To find the share of Cd replaced by Zn at which CdO (zinc blende) attains a mean nearest-neighbour distance of 2.195 Å, within 0.010 Å, we performed a series of WC calculations with SIESTA 5.4.2. Since runs are possible only at 0, 25, 50, 75 and 100 %, the answer is restricted to these values.

The search started from 100 %, which gives a value of 1.973 Å. With the first run at the edge of the range giving too low a value, the search could continue in one direction only, and the run at 50 % then gave 2.035 Å. The last step moved the value in the right direction but not far enough, so we continued to 25 %, which gives 2.061 Å. The direction of the last step was correct, but its size was insufficient. A run further along, at 0 %, gives 2.192 Å. The result is thus within the tolerance, and the search concluded after four runs in total.

A complete record of the runs discussed above is given in the table that follows, in the order of their execution.

<table>
<tr><th>share replaced (%)</th><th>mean nearest-neighbour distance (Å)</th></tr>
<tr><td>100</td><td>1.973</td></tr>
<tr><td>50</td><td>2.035</td></tr>
<tr><td>25</td><td>2.061</td></tr>
<tr><td>0</td><td>2.192</td></tr>
</table>